**Matching a desired density within a set of crystals that contain nitrogen**

Our question is which of 12 crystals that contain nitrogen has a density equal to 6.18 g/cm³, within a tolerance of 0.20 g/cm³. We answer it by calculating one candidate at a time, with PBEsol in VASP. The following table lists the known mean atomic mass of each crystal.

```
candidate,mean atomic mass (u)
HfTi2V3N6 (C2/m),43
Zr7N4O8 (P-1),43
Nb6CN5 (C2/m),53
TiSeSN2 (I-4m2),37
Al2BAsN4 (Cm),24
ZrMoN2 (P-3m1),54
Al4GaInN6 (Cm),31
Sc3AlN4 (P-43m),27
Nb2MoCN2 (I4/mmm),54
Y2GaN3 (Cm),48
Zr3N4 (R-3m),47
NaCa6LiN2 (P-6m2),30
```

Earlier results for crystals that contain nitrogen show that those with a higher mean atomic mass mostly have a higher density. We use this trend to guide our choice.

For the first run we choose Nb6CN5, and obtain 8.35 g/cm³. Since the value is too high, the next candidate should have a lower mean atomic mass. We take TiSeSN2 (37 u) and find 4.41 g/cm³. This is too low, so we next choose a crystal with a higher mean atomic mass: Y2GaN3, whose mean atomic mass is 48 u. It gives 5.29 g/cm³. After three runs, the search can be brought to a close. The results so far, read together with the guiding rule, place the mean atomic mass of the wanted crystal between 48 u and 53 u. None of the candidates not yet tried lies in this interval. The nearest value obtained was that of Y2GaN3, at 5.29 g/cm³.